Question: at which biaxial strain in the (100) plane does the strain normal to the plane of NbWS4 (Cm) come to 0.8 %, within 0.1 %? I answer it with PBE+D3(BJ) calculations in VASP. Only -2.4, -1.2, +1.2 and +2.4 % can be computed, so I stay with those.

At −1.2 % the result is 0.3 %.

Current result: too low. Because a crystal that is stretched in a plane usually gets thinner across it, the next setting is −2.4 %. It gives 0.7 %.

This result is within the tolerance, so no further runs are needed.